Calculations with vdW-DF-C09 in SIESTA 5.4.2 are made, candidate by candidate, to find which of 12 crystals that contain magnesium reaches a band gap of 0.465 eV within 0.100 eV. The geometries used here were obtained from an earlier relaxation with r2SCAN.

Known values of mean atomic mass for all candidates are given in the following table.

```json
[
  {"candidate": "KMgBiH6 (P3m1)", "mean atomic mass (u)": 31},
  {"candidate": "BaMg2Sb2 (I4/mmm)", "mean atomic mass (u)": 86},
  {"candidate": "SrMgZrVO6 (F-43m)", "mean atomic mass (u)": 35},
  {"candidate": "YMgTl (P-62m)", "mean atomic mass (u)": 106},
  {"candidate": "MgO (wurtzite)", "mean atomic mass (u)": 20},
  {"candidate": "MgZn7O8 (Cm)", "mean atomic mass (u)": 38},
  {"candidate": "MgZnSiGeO6 (Cc)", "mean atomic mass (u)": 29},
  {"candidate": "Mg2SiGeO6 (Cc)", "mean atomic mass (u)": 25},
  {"candidate": "Mg3ZnSi2Ge2O12 (P1)", "mean atomic mass (u)": 27},
  {"candidate": "KYMgH6 (P3m1)", "mean atomic mass (u)": 18},
  {"candidate": "MgHfAl2O6 (R32)", "mean atomic mass (u)": 35},
  {"candidate": "MgHg3S4 (Pm)", "mean atomic mass (u)": 94}
]
```

Among crystals that contain magnesium, a higher mean atomic mass has mostly gone with a smaller band gap in earlier results. The choice of candidate is guided by this.

The band gap of MgZn7O8, taken first, comes out as 1.155 eV. With the result too high, MgHg3S4 is calculated next, as its mean atomic mass of 94 u is higher. The value obtained is 0.427 eV. This is the crystal that was looked for. The search is concluded after two runs.